Screening crystals of space group R-3m for a target longitudinal speed of sound

Target: a longitudinal speed of sound of 5.877 km/s, within 0.200 km/s, among 12 crystals of space group R-3m. Each candidate is calculated in turn with SevenNet-l3i5+D3(BJ) in SevenNet.

The candidates, with their known mean atomic mass:

| candidate | mean atomic mass (u) |
|---|---|
| Sc4GaN5 | 32.0 |
| NaSbSe2 | 75.7 |
| HfSi5N8 | 30.8 |
| Sc8AlGaN10 | 29.8 |
| Zn2AlIn3O8 | 45.0 |
| Sc3Zn2AlO8 | 30.0 |
| NaN3 | 16.3 |
| Mg2AlGa3O8 | 29.5 |
| ScAuO2 | 68.5 |
| Y4Hf3TiO14 | 52.9 |
| Ge3SnBi4O14 | 63.5 |
| ZrSi5N8 | 24.6 |

Earlier results for crystals of space group R-3m show that those with a higher mean atomic mass mostly have a lower longitudinal speed of sound, which guides the choice.

First, NaSbSe2 is calculated: 3.668 km/s. To raise the result, Y4Hf3TiO14 is chosen for its lower mean atomic mass of 52.9 u. It gives 6.670 km/s. Linear estimation from the last two results suggests a mean atomic mass near 58.9 u. Among the remaining crystals, Ge3SnBi4O14 with 63.5 u is closest and gives 5.767 km/s. With the target of 5.877 km/s met within tolerance, this crystal ends the search. In total, three runs were made.